## Candidates among crystals that contain magnesium with a prescribed band gap

To find a crystal with a band gap of 2.374 eV (tolerance 0.100 eV) among 11 crystals that contain magnesium, we calculated candidates individually with LDA in CP2K 2026.2. For each candidate, the table below lists the mean nearest-neighbour distance from earlier calculations.

| candidate | structure | mean nearest-neighbour distance (Å) |
|---|---|---|
| Mg6GaSn | P4/mmm | 3.05 |
| Mg2SbSe2 | P6_3/mmc | 2.66 |
| La2MgS4 | spinel | 2.63 |
| MgSnO2 | Cm | 2.04 |
| MgNiPI | Pmm2 | 2.33 |
| MgZnO2 | Pm | 1.96 |
| MgGeP2 | I-42d | 2.36 |
| MgCd2S3 | Imm2 | 2.46 |
| Mg2ZnCd2O5 | Cm | 2.00 |
| Mg6SeS5 | P3m1 | 2.45 |
| LaMg | CsCl type | 3.38 |

For crystals that contain magnesium, earlier results indicate that the band gap is mostly smaller where the mean nearest-neighbour distance is larger. This served as a guide in the search. We began with La2MgS4, whose band gap comes out as 1.260 eV. The result falls short of the target. Moving to a smaller mean nearest-neighbour distance, we calculated MgSnO2 (2.04 Å) and obtained 2.384 eV. This crystal is therefore the one sought, and the search ended after two runs.